W2Mo2Si7Ge (P4mm): the biaxial strain in the (001) plane required for a prescribed strain normal to the plane

For W2Mo2Si7Ge (P4mm), we searched for the biaxial strain in the (001) plane yielding a strain normal to the plane of -0.4 % within 0.1 %, with each run calculated at the r2SCAN level in VASP. Runs can be carried out only at -2.4, -1.2, +1.2 and +2.4 %, with no intermediate settings.

The search starts at -1.2 % with a result of 0.5 %.
With the current value too high, the choice of the next setting follows from the fact that a crystal that is stretched in a plane usually gets thinner across it. Accordingly, +1.2 % is calculated next and yields -0.4 %.
With this result inside the tolerance, the search stops, having taken two runs in total.